The question addressed is which of 12 films that contain niobium reaches a density of states near the Fermi level of 1.68 states/eV per atom, within 0.03 states/eV per atom. The density of states near the Fermi level is obtained candidate by candidate from PBEsol calculations in SIESTA. Earlier calculations provide the mean nearest-neighbour distance for every candidate, as given in the following table.

| candidate | crystal structure | film | mean nearest-neighbour distance (Å) |
|---|---|---|---|
| Nb2CN(10-10) | P-3m1 | 7.8 Å | 2.15 |
| TaNbCN(100) | Pmm2 | 7.8 Å | 2.12 |
| Hf2Nb(11-20) | – | 10 Å, Nb at the surface | 2.82 |
| TiNbCu2(110) | P4mm | 4.4 Å | 2.54 |
| NbMo(100) | P2/m | 6.5 Å | 2.62 |
| NbInNi2(110) | P4/mmm | 8.9 Å | 2.51 |
| TiNbO4(100) | Cmmm | 6.6 Å | 1.90 |
| NbP(11-20) | WC type | 11.5 Å | 2.50 |
| Nb3Mo2N5(11-20) | – | 7 Å, Mo at the surface | 2.12 |
| Nb3CN2(010) | Amm2 | 4.6 Å | 2.03 |
| NbN(11-20) | – | 7 Å, Nb at the surface | 2.14 |
| Nb3V2N5(11-20) | – | 7 Å, V at the surface | 2.08 |

For films that contain niobium, earlier results indicate that the density of states near the Fermi level is mostly higher where the mean nearest-neighbour distance is larger. This trend is used to choose the next candidate. The first candidate is TiNbO4(100), with a calculated density of states near the Fermi level of 0.44 states/eV per atom. This is too low, so a crystal with a larger mean nearest-neighbour distance is taken next. The choice is Hf2Nb(11-20), with a mean nearest-neighbour distance of 2.82 Å, and it gives 1.68 states/eV per atom. This result matches the target within the tolerance, so the crystal is the one being looked for. The search required two runs.